Which share of Ge replaced by Si gives FeRhGe (P-62m) a density of 8.42 g/cm³? The tolerance is 0.06 g/cm³. Runs with SevenNet-l3i5 in SevenNet settle this. Each run must use one of the settings 0, 33.3, 66.7 and 100 %.

Starting at 66.7 % gives a value of 8.08 g/cm³. The target is higher. With one run only, the way to go is unclear. The next run is at 100 %. It gives 7.62 g/cm³. A linear estimate from the last two runs puts the target near 42 %. The run is made at 33.3 %, the closest setting. The result is 8.43 g/cm³. This is close enough to the target. No further runs are needed.